The question was which of 11 crystals of space group Cm had a band gap of 2.422 eV, within 0.100 eV. We calculated the band gap one candidate at a time, with HSE06 in the unnamed plane-wave code. The crystal structures had been relaxed with PBEsol before these calculations. Each candidate came with a known mean atomic mass, shown below.

```
candidate     mean atomic mass (u)
YScAlGaN4                     35.8
ZnCd3HgSe5                    99.8
AlGa2InAsP3                   56.1
Al2GaInS6                     43.1
GeSnSb2Te5                   119.2
Cd4Se3S                       89.8
AlBSbAs                       58.6
BaSrTi2O6                     41.7
AlBN2                         16.5
AlGa4InAs2P4                  57.9
AlGaSbAs                      73.3
```

For crystals of space group Cm, earlier data linked mean atomic mass and band gap. A higher mean atomic mass mostly came with a smaller band gap. That guided which candidate we tried. The search began with AlGaSbAs, which gave 1.061 eV. The value fell short, so we moved to a lower mean atomic mass. YScAlGaN4, at 35.8 u, gave 2.390 eV. This crystal met the target of 2.422 eV. The search ended.